# Searching among crystals that contain indium for a target density

The aim is to find which of 11 crystals that contain indium has a density of 5.1 g/cm³ within 0.1 g/cm³. Calculations with rev-vdW-DF2 in VASP 6.6.1 treat the candidates one after the other.

The table below lists the mean atomic mass, which we know in advance for all candidates.

| candidate | structure | mean atomic mass (u) |
|---|---|---|
| GaIn3Se3S | Cm | 85.4 |
| Al3In3Sb2N4 | P3m1 | 60.4 |
| Na5In3O4 | Cm | 43.6 |
| GaInSe2 | I4/mcm | 85.6 |
| In4GeTe7 | P-3m1 | 118.8 |
| GaInGe2Te5 | R3m | 107.5 |
| Ga3InS4 | Cm | 56.5 |
| In4Te2SeS | Cm | 103.2 |
| Ti2InN | P6_3/mmc | 56.1 |
| InSe | I4/mmm | 96.9 |
| InB4As2N3 | Cm | 35.0 |

We select candidates using earlier results for crystals that contain indium, in which a higher mean atomic mass mostly accompanies a higher density. For In4GeTe7, the first candidate, the calculation gives 6.5 g/cm³. To bring the value down, we move to GaIn3Se3S, which has a lower mean atomic mass (85.4 u). Its result is 5.1 g/cm³. With this result inside the tolerance, the search identifies this crystal and concludes after two runs.